### Which of the crystals of space group P-6m2 has the wanted longitudinal speed of sound

The question is which of 8 crystals of space group P-6m2 has a longitudinal speed of sound of 6.57 km/s, within 0.09 km/s. I calculate the longitudinal speed of sound with r2SCAN in GPAW, one candidate at a time.

The mean nearest-neighbour distance of each candidate is known from earlier calculations and appears in the table below.

```
candidate  mean nearest-neighbour distance (Å)
MgZnSe2                                  2.508
SiGe                                     2.385
Al2AsP                                   2.563
Y4As2S3                                  2.746
Y4As2Se3                                 2.831
SrScGeH                                  2.472
SiC                                      1.769
SiSn                                     2.486
```

Among crystals of space group P-6m2, a larger mean nearest-neighbour distance mostly goes with a lower longitudinal speed of sound, according to earlier results. That guides which candidate I try.

The first candidate is SiC, with a longitudinal speed of sound of 11.94 km/s. That is too high, so I take a crystal with a larger mean nearest-neighbour distance next: SrScGeH, whose mean nearest-neighbour distance is 2.472 Å. It gives 4.85 km/s. Going by a straight line through the last two results, the target lies near a mean nearest-neighbour distance of 2.301 Å. The closest remaining candidate is SiGe, at 2.385 Å, which gives 6.51 km/s. That is within the tolerance, so this is the crystal the search was for.